We want to know at which thickness of a film with (11-20) faces the electron affinity of NaBiS2 (R-3m) comes to 2.43 eV, give or take 0.03 eV. The calculations were done with r2SCAN in the unnamed code. Keep in mind that we can run it at 4.1, 8.1, 12.2 and 16.3 Å, and at no other setting.

The first setting tried was 16.3 Å, and it gave 3.06 eV. The first run was at one end of the available settings, and its result came out too high. That leaves only the settings on one side, so the next run used 8.1 Å, which gives 2.76 eV.

That step went the right way but not far enough, so the next run was at 4.1 Å, further on. It gave 2.43 eV. This result is close enough to 2.43 eV, so no further runs are needed. The search took three runs in total.

The runs described so far are listed below in the order they were made.

```
thickness (Å)  electron affinity (eV)
16.3                             3.06
8.1                              2.76
4.1                              2.43
```